For HfSeS (P3m1), the biaxial strain in the (0001) plane giving a strain normal to the plane of -0.66 % within 0.10 % is searched for, using PBE+D3(BJ) as implemented in GPAW. The settings considered here are restricted to -3, -1.5, +1.5 and +3 %.

The search is begun at -1.5 %, where 0.56 % is found. It is known that a crystal that is stretched in a plane usually gets thinner across it. With the current value too high, the calculation was therefore repeated at +1.5 %, which yielded -0.63 %. This lies within the tolerance, and the search was concluded after two runs.